**The transverse speed of sound of crystals of space group P-3m1: a targeted search**

Among 15 crystals of space group P-3m1, a crystal is sought whose transverse speed of sound equals 1.49 km/s to within 0.10 km/s. Candidates are calculated one after the other with PET-OMat-S in UPET 0.3.1. Earlier calculations provide the volume per atom for each candidate, as given in the following table.

| candidate | volume per atom (Å³) |
|---|---|
| Ti2VCN2 | 9.5 |
| CrAgTe2 | 24.1 |
| Ta2NbGe3 | 18.3 |
| AlCo2Ge2 | 13.7 |
| In2Cu9Sn | 14.4 |
| Hf8Al4CN3 | 16.1 |
| Ni7IrSi4 | 11.3 |
| PtRu4 | 14.2 |
| Ta2NbC3 | 11.3 |
| Zr3HfAl4N8 | 10.6 |
| Zr2PC | 15.7 |
| ZrNbC2 | 12.2 |
| ZrTaC2 | 12.1 |
| TiTa2CN2 | 10.6 |
| CuAgSb2 | 22.2 |

Among crystals of space group P-3m1, a larger volume per atom has mostly gone with a lower transverse speed of sound in earlier results, and the search makes use of this. The search begins with Zr3HfAl4N8, which gives 4.77 km/s. Since the value is too high, a candidate with a larger volume per atom follows, namely CuAgSb2 with 22.2 Å³. The calculation gives 1.47 km/s. This crystal is therefore the one sought, and the search ends.